Calculations with PBEsol+D3(BJ) in VASP 6.6.1 were used to find at which pressure the volume per atom of AlB2N3 (P-6m2) came to 9.2 Å³, within 0.1 Å³. Runs were possible only at 0, 2, 4 and 6 GPa.

At 2 GPa, the first result was 9.6 Å³. The value so far was too high. Since pressure lowers the volume per atom, the next run used 4 GPa, which gave 9.2 Å³. That value was close enough to 9.2 Å³, and the search stopped there, having taken two runs.